**Screening crystals of three elements for a chosen value of minimum direct gap**

Among 12 crystals of three elements, we look for one whose minimum direct gap is 3.56 eV, allowing 0.10 eV. Each candidate's minimum direct gap is calculated in turn using LDA in SIESTA. Before these calculations, the structures were relaxed with HSE06+D3, which is not the method used for the values themselves. The following list gives the known mean atomic mass for all candidates.

```
candidate	structure	mean atomic mass (u)
ZrHf4S10	C2/m	75.05
H4C8N	P-1	8.78
Bi2TeSe2	R-3m	140.70
FeC5O5	C2/c	17.81
H2C7S6	P-1	18.56
HgH6C2	P2_1/c	25.63
H6C8S	P2_1	8.95
ScSiTe3	P-31m	91.17
Zr3HfSe12	Cm	87.49
CdH6C2	P2_1/c	15.83
MgH6C2	P2_1/c	6.04
HfW2O8	P-3m1	61.29
```

To decide which candidate to try, we rely on earlier results for crystals of three elements, in which those with a higher mean atomic mass mostly have a smaller minimum direct gap.

HgH6C2 is calculated first, and its minimum direct gap is 4.35 eV. That is too high, so the next candidate should have a higher mean atomic mass: HfW2O8, with 61.29 u, which gives 3.62 eV. This is the crystal we were looking for, so the search ends here after two runs.